At which pressure does the density of ScInPI (P4mm) come to 4.445 g/cm³, within 0.070 g/cm³? Calculations with rev-vdW-DF2, run in VASP 6.6.1, are used to settle this. Runs are possible only at the following settings: 0, 1.5, 3 and 4.5 GPa.

At 1.5 GPa, the starting point, the result is 4.682 g/cm³.

The value obtained so far is too high. Because pressure raises the density, the search moves to 0 GPa, which gives 4.399 g/cm³.

This meets the target within the allowed tolerance, and the search ends with two runs in total.

If the results are interpolated, exactly 4.445 g/cm³ corresponds to a setting of about 0.24 GPa.